## Finding a crystal with a set elastic constant C44 among crystals of space group P-43m

Which of these 9 crystals of space group P-43m has an elastic constant C44 of 57.8 GPa, within 2.0 GPa? To answer that, the candidates were calculated one at a time with PBEsol in VASP 6.6.1.

Earlier calculations give the formation energy for every candidate, listed here:

```
candidate  formation energy (eV/atom)
Mg3Ag2Te4                       −0.53
Rb4SnS4                         −0.97
NbAg3S4                         −0.48
K4SnS4                          −0.96
Mg3Ag2S4                        −0.88
Rb4TiSe4                        −1.16
Cs4SnS4                         −1.02
Ga4SbP3                         −0.27
Al4SbAs3                        −0.33
```

A helpful pattern from earlier work on crystals of space group P-43m is that those with a higher formation energy mostly have a higher elastic constant C44. We can use that to decide which candidate to try.

I started with Rb4TiSe4, which gives 5.7 GPa. This is less than the target, which points toward a higher formation energy. Ga4SbP3, with −0.27 eV/atom, gives 56.6 GPa. That is close enough to 57.8 GPa, so the search stops with this crystal.